**The formation energy of crystals of space group Cmmm that contain sulfur compared with a target value**

A crystal with a formation energy of -0.3043 eV/atom, to within 0.0300 eV/atom, is to be found among 9 crystals of space group Cmmm that contain sulfur. Each candidate is calculated in turn with PBE in SIESTA.

Earlier calculations provide the volume per atom of every candidate. The values are shown below.

| candidate | volume per atom (Å³) |
|---|---|
| GePbS4 | 24.74 |
| ZrSnS4 | 24.14 |
| HfMoS4 | 20.90 |
| TiNbS4 | 20.18 |
| Pb4Te3S | 31.84 |
| Ga4Te3S | 27.96 |
| ZrMoS4 | 21.19 |
| TaVS5 | 32.02 |
| TiMoS4 | 19.35 |

A trend known from earlier results for crystals of space group Cmmm that contain sulfur was used: a larger volume per atom mostly goes with a higher formation energy.

The calculation for the first candidate, TiNbS4, yields -1.2007 eV/atom. The last value lies below the target. Moving to a larger volume per atom, Pb4Te3S (31.84 Å³) is calculated, and -0.2796 eV/atom is obtained. The target -0.3043 eV/atom is thereby met, so this crystal was taken as the one looked for.